**Finding the thickness of a film with (100) faces that gives PbClF (P4/nmm) a chosen electron affinity**

At which thickness of a film with (100) faces does the electron affinity of PbClF (P4/nmm) reach 3.22 eV within 0.01 eV? Determined by calculations with LDA in VASP 6.6.1. Only the settings 4, 6, 8 and 10 Å are available for runs.

Run 1 at 8 Å: 3.19 eV. The value is too low, and the direction is not yet known. A second run at 6 Å gives 3.22 eV. That matches 3.22 eV within tolerance, and the search stops here, after two runs.